**Finding the strain along [001] under uniaxial stress that gives AgPt3 (Cu3Au type) a chosen density**

The aim here is a density of 18.401 g/cm³ for AgPt3 (Cu3Au type), to within 0.004 g/cm³, by adjusting the strain along [001] under uniaxial stress. Each trial is a calculation with r2SCAN in VASP. Only the following settings can be computed: -4.5, -3, -1.5 and 0 %.

Starting at 0 %, the calculation returns 18.361 g/cm³.

With the current result too low, physics offers a clear hint: stretching a crystal usually lowers its density. Following that hint, the search moves to -1.5 %, which gives 18.403 g/cm³. That result lies within the tolerance, and the search ends here, after two runs.